At which biaxial strain in the (001) plane does the density of CoSi (P2_13) reach 6.665 g/cm³, within 0.010 g/cm³? PW91 calculations in GPAW are used to find out. Runs are restricted to -3, -2, -1 and 0 %, with no intermediate settings possible.

The first run, at 0 %, gives 6.587 g/cm³. The current value is too low. It is known that stretching a crystal usually lowers its density. Accordingly, -2 % comes next and yields 6.737 g/cm³. By a linear estimate, the target lies at about -1.0 %. The next run uses -1 %, the nearest available, and gives 6.664 g/cm³. That matches the target of 6.665 g/cm³ within the tolerance, and the search stops here.